From 11 crystals with the rock-salt structure, find one with a Young's modulus of 80 GPa, to within 4 GPa. Candidates are calculated singly with PBE in CP2K 2026.2.

From earlier calculations, the candidates have the mean nearest-neighbour distances shown in the table.

| candidate | mean nearest-neighbour distance (Å) |
|---|---|
| PtSi | 2.53 |
| HfGe | 2.72 |
| WC | 2.18 |
| NbGe | 2.64 |
| ScAs | 2.74 |
| GeTe | 3.01 |
| TlBr | 3.40 |
| MgSe | 2.78 |
| ScBi | 3.03 |
| NaCl | 2.86 |
| YAs | 2.92 |

Since earlier results for crystals with the rock-salt structure mostly pair a larger mean nearest-neighbour distance with a lower Young's modulus, this trend directs the search.

The search begins with MgSe, which gives 108 GPa.

The result lies above the target, so YAs, whose mean nearest-neighbour distance is larger at 2.92 Å, is tried. It gives 128 GPa.

The result for YAs moved away from the target, against the rule of thumb, so mean nearest-neighbour distance is not all that counts. The search continues. Since the value is too high, the search moves to a larger mean nearest-neighbour distance. The choice is ScBi (3.03 Å), which gives 79 GPa.

That matches the target of 80 GPa, and the search stops after three runs.